This entry searches for the share of In replaced by Al at which InSe (rock salt) has a volume per atom of 22.1 Å³, within 0.2 Å³. All runs use SOGGA in VASP. Runs are available only at 0, 25, 50, 75 and 100 %.

First run: 75 %, giving 20.7 Å³. This is below the target. To find the direction, a second run is made at 50 %. It gives 22.0 Å³. This meets the target of 22.1 Å³. No further runs.